The question in this part is which of 10 crystals that contain tungsten has a formation energy of -2.6688 eV/atom, within 0.1000 eV/atom, where the formation energy is calculated for one candidate at a time with LDA in SIESTA.

Earlier calculations provide the mean nearest-neighbour distance of all the candidates, and these values are collected in the following table.

```
candidate	structure	mean nearest-neighbour distance (Å)
TiW3Te3Se5	P3m1	2.6021
NbW	R-3m	2.7689
W4SeS7	Pm	2.4033
HfNbW2Mo2	Imm2	2.7642
WMoSb2I2	P-6m2	2.7769
WMo3Te8	Imm2	2.7179
PtW	Pmma	2.7186
WSnS4	P2_1/m	2.4720
Ba2MgWO6	Fm-3m	2.1192
Ti3Cu5IrW	Amm2	2.5372
```

Earlier results for crystals that contain tungsten show that those with a larger mean nearest-neighbour distance mostly also have a higher formation energy, and this trend was used to guide the choice of candidates.

I started with WMo3Te8, and its formation energy comes out as -0.1654 eV/atom.

Since the result is too high, I chose a crystal with a smaller mean nearest-neighbour distance next, namely Ba2MgWO6 (2.1192 Å), and it gives -3.3519 eV/atom.

As this is too low, a crystal with a larger mean nearest-neighbour distance was needed, so WSnS4 (mean nearest-neighbour distance of 2.4720 Å) came next and gave -0.6341 eV/atom.

The value is above the target, so the search moves to a candidate with a smaller mean nearest-neighbour distance. This is W4SeS7, whose mean nearest-neighbour distance is 2.4033 Å, and it gives -1.1078 eV/atom.

After four runs, the search ends without a match. Judging from the results so far and the rule that guided the search, the crystal we are looking for should have a mean nearest-neighbour distance between 2.1192 Å and 2.4033 Å, yet none of the candidates still untried falls in that range. The closest result came from Ba2MgWO6, with -3.3519 eV/atom.